Target: a change in volume per atom of 1.31 %, within 0.20 %. Candidates: 11 point defects in crystals that contain selenium. Each is calculated with PET-MAD-S 1.6+D3(BJ) in UPET, one at a time.

Earlier calculations give the distance to the site's neighbours for each candidate. These values are listed below.

```
candidate  crystal structure                                                              defect  mean distance to neighbours (Å)
GaIn7Se8                  Pm                                                             12.5% P                            2.510
MoTeSe                 P-6m2                                           P-doped, cell of 24 atoms                            2.396
GaCuSe2                I-42d                                          Zn-doped, cell of 40 atoms                            2.450
ZnSe                   I-4m2    I-doped, −1% biaxial strain in the (001) plane, cell of 32 atoms                            2.748
WMoSe2S2                  Pm                                                               25% P                            2.409
Mo2TeSe3                P3m1  Br-doped, −3% biaxial strain in the (0001) plane, cell of 24 atoms                            2.578
BiSb3Se6                 R3m                                                            16.7% Br                            2.961
Cd2SeS                  P3m1                                          Zn-doped, cell of 32 atoms                            2.429
WTeSe                     Cm                                          Nb-doped, cell of 24 atoms                            2.724
MoSeS                  P-3m1                                                            8.33% Bi                            2.774
Cd6Se5S                 P3m1                                          Te-doped, cell of 36 atoms                            2.775
```

The choice is guided by earlier results for point defects in crystals that contain selenium. In these, the change in volume per atom is mostly larger where the distance to the site's neighbours is larger. We start with Zn-doped GaCuSe2, which gives 0.65 %. Too low. Next is GaIn7Se8 with 12.5% P, whose distance to the site's neighbours is larger at 2.510 Å. The result is −1.15 %. For GaIn7Se8 with 12.5% P, the value moved the wrong way. The distance to the site's neighbours is therefore not the only factor. The search goes on. To bring the value up, a crystal with a larger distance to the site's neighbours is chosen. This is Te-doped Cd6Se5S (2.775 Å), which gives 1.14 %. This crystal matches the target. No further candidates are needed.